Among 14 crystals that contain cadmium, the one sought has a formation energy of −1.3029 eV/atom, allowing 0.0500 eV/atom. Its formation energy is obtained candidate by candidate with PBE in CP2K.

Known values of mean atomic mass for all candidates are listed below.

```
candidate    structure  mean atomic mass (u)
Zn3CdTeSe3        Pmm2                 84.13
Zn3CdTe4         P-43m                102.37
Zn2CdO3          I-4m2                 48.53
In2Cd3O6           R3m                 60.26
Zn3Cd4S7          Imm2                 62.16
Cd7Pb           P4/mmm                124.26
MgZnCdO3            Cm                 41.68
Cd2TeS          P4/mmm                 96.12
Cd3Pb3B2C2       P-6m2                100.45
Cd4TeSe2S           Pm                 95.91
Zn4CdO5             Cm                 45.39
CdPtPb           P-42m                171.56
Cd2TeSe           R-3m                107.85
Zn5Cd3Se3S5         Cm                 66.33
```

Among crystals that contain cadmium, a higher mean atomic mass has mostly gone with a higher formation energy in earlier results, and the search uses this to choose.

Starting with Zn3CdTe4 gives −0.4500 eV/atom. Too high a value calls for a lower mean atomic mass. The candidate In2Cd3O6, with 60.26 u, is calculated next and gives −1.1645 eV/atom. From a linear estimate the target lies near a mean atomic mass of 52.10 u. Among the candidates left, Zn2CdO3 at 48.53 u is closest. It returns −1.2609 eV/atom. That value meets the target of −1.3029 eV/atom, so this crystal is the one looked for.